This search determined the share of P replaced by C at which the transverse speed of sound of MoP (WC type) equalled 4.89 km/s within 0.05 km/s, using PET-OMAD-S in UPET 0.3.1. Calculations could be carried out only at 0, 33.3, 66.7 and 100 %.

Starting at 66.7 %, the calculation returned 4.50 km/s. With the result too low and no direction yet known, the next run was placed at 33.3 %. It gave 4.15 km/s. The previous step had gone the wrong way. With the direction reversed, the next run at 100 % gave 4.91 km/s. This was within the tolerance, and the search ended.